Selection of crystals that contain gallium by effective hole mass

The search seeks, among 13 crystals that contain gallium, one with an effective hole mass of 0.372 mₑ to within 0.060 mₑ, calculating each candidate in turn with LDA in VASP 6.6.1. The band gap of each candidate, known from earlier calculations, is listed below.

| candidate | structure | band gap (eV) |
|---|---|---|
| AlGaO3 | R32 | 4.33 |
| Al2GaInN4 | P-42m | 2.08 |
| Al4GaInN6 | P3m1 | 1.54 |
| Ga4AsP3 | Amm2 | 1.19 |
| AlGaP2O8 | C2 | 4.99 |
| Sc2Al3GaN6 | P3m1 | 0.92 |
| Y2AlGa2N5 | R3m | 0.32 |
| Al3Ga2P5 | R3m | 1.32 |
| GaAlSb2 | Ima2 | 0.38 |
| AlGa5AsP5 | Cm | 0.51 |
| Sc3AlGaIn3N8 | Cm | 1.27 |
| Ga4Se3S | Pm | 0.94 |
| Sc5GaN6 | P-62m | 0.63 |

Among crystals that contain gallium, a larger band gap has mostly gone with a larger effective hole mass in earlier results. The choice of candidates follows this rule. For Al2GaInN4, the first candidate, the effective hole mass comes out as 0.516 mₑ. The value is too high. Al4GaInN6 is calculated next, because its band gap of 1.54 eV is smaller. The result is 0.793 mₑ. Contrary to the rule of thumb, Al4GaInN6 departs further from the target, showing that band gap does not decide alone. To lower the result, Sc5GaN6, with a smaller band gap of 0.63 eV, is calculated next: 0.367 mₑ. The search ends here, as this crystal fulfils the requirement.